The question here is which of 11 films with (10-10) faces has an electron affinity of 2.689 eV, within 0.060 eV. The electron affinity is calculated for one candidate at a time with HSE06 in VASP. Relaxed structures were taken from a prior step with PBE.

From earlier calculations, the band gap is available for every candidate. These values appear in the table that follows.

| candidate | crystal structure | film | band gap (eV) |
|---|---|---|---|
| SiC(10-10) | P6_3mc | 8.0 Å, H-capped | 3.77 |
| Sc2AlN3(10-10) | – | 8 Å, Sc at the surface | 1.61 |
| GaSb(10-10) | wurtzite | 15.2 Å | 1.04 |
| LaCl3(10-10) | P6_3/m | 13.2 Å | 5.74 |
| ZnSe(10-10) | wurtzite | 10.5 Å | 2.70 |
| Cd2TeSe(10-10) | – | 8 Å, Te at the surface | 1.76 |
| Si5SnC6(10-10) | P31m | 14.3 Å | 2.60 |
| Pb4SeS3(10-10) | R-3m | 6.2 Å | 0.82 |
| CdZnS2(10-10) | P6_3mc | 6.9 Å | 2.51 |
| ScAl3O6(10-10) | P-3m1 | 8.2 Å | 4.69 |
| Na3ICl2(10-10) | P-3m1 | 11.0 Å | 4.11 |

Earlier results for films with (10-10) faces show that those with a larger band gap mostly have a smaller electron affinity. This guides the choice among the candidates.

Starting with ZnSe(10-10), the calculation gives 3.618 eV.

The result is too high, so the next candidate should have a larger band gap: ScAl3O6(10-10), at 4.69 eV, which gives 2.675 eV.

The tolerance is satisfied, which identifies this crystal as the one the search was looking for.